# Finding the uniaxial strain along z that gives BP (rock salt) a chosen volume per atom

We look for the uniaxial strain along z at which the volume per atom of BP (rock salt) reaches 10.13 Å³, within 0.02 Å³, using PBE in the unnamed plane-wave code. Any run has to use one of -2.8, -0.94, 0, +0.5 and +5.96 %.

We start at 0 % and obtain 10.08 Å³.

So far the result is too low. Given that stretching a crystal usually gives it more volume, +0.5 % is the natural next step, and it gives 10.13 Å³. That is close enough to the target of 10.13 Å³, and the search stops here.